## Finding the biaxial strain in the (001) plane that gives Ge2SnN4 (Imma) a chosen minimum direct gap

For Ge2SnN4 (Imma), we search for the biaxial strain in the (001) plane that brings the minimum direct gap to 0.661 eV within 0.030 eV. Each run is a PBE calculation in VASP. Before these calculations, the structures were relaxed with a different method, PBEsol. Only the settings -2, -1, 0, +1 and +2 % can be computed, and the search is restricted to these values.

The search begins at 0 %, with a result of 0.793 eV.
The value is above the target. With only one point we cannot tell the direction, so we try -1 % next and get 0.958 eV.
Following a straight line through the last two runs leads to roughly +0.8 %. The closest available setting, +1 %, yields 0.641 eV.
This is within the tolerance, so the search ends here.